The goal: among 15 crystals that contain cadmium, find a formation energy of -1.24 eV/atom. Within 0.07 eV/atom is fine. The formation energy comes from PBE, run in GPAW, candidate by candidate. Here is what earlier calculations give for the mean nearest-neighbour distance of each candidate.

| candidate | structure | mean nearest-neighbour distance (Å) |
|---|---|---|
| BeCd3Te2Se2 | P3m1 | 2.601 |
| Zn4GaCdOs2 | R-3m | 2.649 |
| Cd4CuAuSn4 | C2 | 2.758 |
| Be3CdSe2S2 | P3m1 | 2.197 |
| CrCdTe2 | R3m | 2.744 |
| MgZn2Cd3O6 | P3m1 | 2.058 |
| CdCu2SnTe4 | I-42m | 2.665 |
| Cd2SnTe3 | I4/mmm | 3.063 |
| CdCu2Sn | P-6m2 | 2.612 |
| Cd3Pb3B2C2 | P-6m2 | 2.421 |
| ZnCdGe2O6 | R3 | 1.953 |
| InCd2SbS4Br2 | Cm | 2.609 |
| CdPb3TeSe3 | Cm | 2.874 |
| Cd5Hg3Te8 | Cm | 2.860 |
| ZnCd2SeS2 | P3m1 | 2.506 |

Here is a useful trend. Among crystals that contain cadmium, when the mean nearest-neighbour distance is larger, the formation energy is mostly higher too. Earlier results show this. We follow it.

Start with ZnCd2SeS2. It comes out at -0.65 eV/atom.

That's above the target. We go for a smaller mean nearest-neighbour distance: Be3CdSe2S2, with 2.197 Å. Result: -0.77 eV/atom.

Too high. So next we want a smaller mean nearest-neighbour distance. That's ZnCdGe2O6, at 1.953 Å. It gives -1.47 eV/atom.

Draw a straight line through the last two results. Target at a mean nearest-neighbour distance of about 2.033 Å. So we take MgZn2Cd3O6, whose mean nearest-neighbour distance is 2.058 Å. That gives -1.36 eV/atom.

That was four runs in total. Put the results next to the search rule and we get a window for the mean nearest-neighbour distance, from 2.058 Å to 2.197 Å. None of the untried crystals fits in that window. The nearest value we saw was for MgZn2Cd3O6: -1.36 eV/atom.